The surface energy across films with (111) faces and the crystal closest to a target

Target: a surface energy of 1.04 J/m², with a tolerance of 0.08 J/m², from a pool of 16 films with (111) faces. We calculate candidates one by one with PBEsol in VASP 6.6.1.

Here is the mean nearest-neighbour distance of each candidate, as found in earlier calculations.

```
candidate,crystal structure,film,mean nearest-neighbour distance (Å)
ZnAu3(111),Cu3Au type,7.0 Å,2.817
CoSi2(111),fluorite,18.4 Å,2.291
Cs2SnI6(111),Fm-3m,13.3 Å,3.113
Cs2TeI6(111),Fm-3m,6.7 Å,3.145
VZn3(111),Cu3Au type,8.7 Å,2.545
Rb2Se(111),antifluorite,18.4 Å,3.440
TiNi3(111),Cu3Au type,6.2 Å,2.474
Cu(111),fcc,8.2 Å,2.501
CoCu3(111),Cu3Au type,4.1 Å,2.417
PdSb2(111),Pa-3,7.5 Å,2.710
Ni3Si(111),Cu3Au type,4.0 Å,2.391
Mg3Sn(111),Cu3Au type,12.8 Å,3.113
TiAg3(111),Cu3Au type,4.7 Å,2.691
PbF2(111),fluorite,10.2 Å,2.482
NiSi2(111),fluorite,18.7 Å,2.318
Co3Au(111),Cu3Au type,4.2 Å,2.413
```

In earlier results for films with (111) faces, the surface energy was mostly lower where the mean nearest-neighbour distance was larger. This tells us which candidate to try next.

1. Starting with Mg3Sn(111), we get 0.61 J/m².
2. Too low. We move to a smaller mean nearest-neighbour distance and take ZnAu3(111), with 2.817 Å, which gives 0.93 J/m².
3. Drawing a line through the last two points, the target sits near a mean nearest-neighbour distance of 2.715 Å. PdSb2(111) comes closest with 2.710 Å and gives 1.03 J/m².

So this crystal is the one we were looking for.